Locating the pressure that gives MgO (rock salt) a chosen volume per atom

This brief seeks the pressure that brings the volume per atom of MgO (rock salt) to 8.8 Å³ within 0.1 Å³, using PBEsol in VASP 6.6.1. Runs can be performed only at 0, 5, 10 and 20 GPa.

First run: 9.3 Å³ at 0 GPa. 10 GPa is chosen next because the value is too high and pressure lowers the volume per atom. It gives 8.8 Å³. That meets the target of 8.8 Å³ within the tolerance, and the search stops after two runs.